### A target mean nearest-neighbour distance among crystals of space group Imm2

Which crystal, of 13 crystals of space group Imm2, reaches a mean nearest-neighbour distance of 1.7959 Å, within 0.0400 Å? Candidates are calculated singly with MACE-MPA-0 in MACE.

Known mean atomic mass of the candidates:

```json
[
  {"candidate": "Hf2SiGeO8", "mean atomic mass (u)": 48.81},
  {"candidate": "Al2InSb3", "mean atomic mass (u)": 89.01},
  {"candidate": "ScGa2InS6", "mean atomic mass (u)": 49.16},
  {"candidate": "Mg2Cu2SiGeO8", "mean atomic mass (u)": 28.89},
  {"candidate": "Ga2Sb3AsN4", "mean atomic mass (u)": 63.57},
  {"candidate": "Al2GaP3", "mean atomic mass (u)": 36.10},
  {"candidate": "Ag3Sn", "mean atomic mass (u)": 110.58},
  {"candidate": "BaMnPbBi", "mean atomic mass (u)": 152.11},
  {"candidate": "LuAlGaN3", "mean atomic mass (u)": 52.28},
  {"candidate": "Ba3In2S3O3", "mean atomic mass (u)": 71.44},
  {"candidate": "ZnCdSn2O4", "mean atomic mass (u)": 59.90},
  {"candidate": "CoNiRuSi6", "mean atomic mass (u)": 43.02},
  {"candidate": "TiVMoN3", "mean atomic mass (u)": 39.46}
]
```

Among crystals of space group Imm2, a higher mean atomic mass has mostly gone with a larger mean nearest-neighbour distance in earlier results. The choice follows this trend. The search starts with ZnCdSn2O4, which gives 2.1041 Å. That is too high, so the next candidate has a lower mean atomic mass: Al2GaP3, at 36.10 u. It gives 2.3798 Å. The result for Al2GaP3 moved away from the target, against the rule of thumb. So the mean atomic mass is not all that counts. The search continues. Since the value is too high, Mg2Cu2SiGeO8 is tried next for its lower mean atomic mass of 28.89 u. It gives 1.8221 Å. That matches 1.7959 Å within the tolerance. The search stops after three runs.